### Li2Te (antifluorite): finding the pressure that gives the wanted density

At which pressure does the density of Li2Te (antifluorite) come to 3.741 g/cm³, within 0.030 g/cm³? We run PBEsol calculations in the unnamed code to find out. We restrict the search to 0, 2, 4 and 6 GPa, since the setup allows runs at these settings only.

We start at 0 GPa and get 3.511 g/cm³. The last run leaves the value too low. It is known that pressure raises the density. Accordingly, the next run takes 2 GPa, giving 3.746 g/cm³. This lies within the tolerance, and the search closes after two runs. By interpolation, the setting for exactly 3.741 g/cm³ is about 1.96 GPa.